The aim is to find the strain along [1-100] under uniaxial stress at which the density of Co (hcp) reaches 9.39 g/cm³, to within 0.01 g/cm³. This is answered with PBEsol calculations in the unnamed plane-wave code. The available runs are restricted to -2, -1, 0, +1 and +2 %.

Run one is made at 0 % and gives 9.44 g/cm³. It is known that stretching a crystal usually lowers its density. With the present value too high, the search therefore moves to +2 %, which returns 9.35 g/cm³. On a linear estimate from the two most recent runs, the target lies near +1.1 %. A run at +1 %, the nearest available setting, gives 9.39 g/cm³. This is within tolerance of the target, so the search ends here.